The question is which of 13 crystals of three elements has a minimum direct gap of 2.94 eV, to within 0.10 eV. Candidates are calculated one after the other with PBEsol in ABINIT. Previous calculations have determined the volume per atom of all candidates. The table gives these results.

| candidate | structure | volume per atom (Å³) |
|---|---|---|
| GaBN2 | P3m1 | 8.563 |
| KSnP | P6_3mc | 28.889 |
| BaLiF3 | cubic perovskite | 12.447 |
| In2CdTe4 | I-4 | 34.441 |
| NbAlO4 | P-4m2 | 9.707 |
| NaYSe2 | R-3m | 25.003 |
| SiSn3O8 | P2 | 10.830 |
| Ca2MgO3 | Immm | 12.198 |
| Al2GaAs3 | P3m1 | 22.792 |
| Be2CdS3 | I-4m2 | 17.206 |
| ScPtSb | half-Heusler | 20.947 |
| BaZnF4 | Cmc2_1 | 14.840 |
| Ca2ZnN2 | I4/mmm | 15.616 |

Among crystals of three elements, a larger volume per atom mostly goes with a smaller value of the minimum direct gap, according to earlier results. The search uses this relation.

The first candidate is SiSn3O8. Its minimum direct gap comes out as 1.61 eV. The value falls short of the target, so the search moves to a smaller volume per atom. The next candidate, GaBN2, has 8.563 Å³. It yields 3.32 eV. A linear estimate based on the two most recent results suggests a volume per atom of about 9.067 Å³. The nearest remaining crystal is NbAlO4, whose volume per atom is 9.707 Å³. It gives 2.25 eV. The search ends without a match. The results so far and the rule that guided the search put the volume per atom of the wanted crystal between 8.563 Å³ and 9.707 Å³. None of the untried candidates falls in that range. The closest result was that of GaBN2, at 3.32 eV.